Target: a minimum direct gap of 0.59 eV for Ga5InAs3P3 (P3m1), within 0.02 eV. Setting: pressure. Method: PBE in ABINIT. Runs can be done only at 0, 1.5, 3 and 4.5 GPa, and at no other settings.

We start at 0 GPa, which gives 0.46 eV.

Run one used an extreme setting, and its value was too low. That leaves settings on one side only, and 1.5 GPa comes next, giving 0.60 eV. Close enough to 0.59 eV, so no further runs are needed.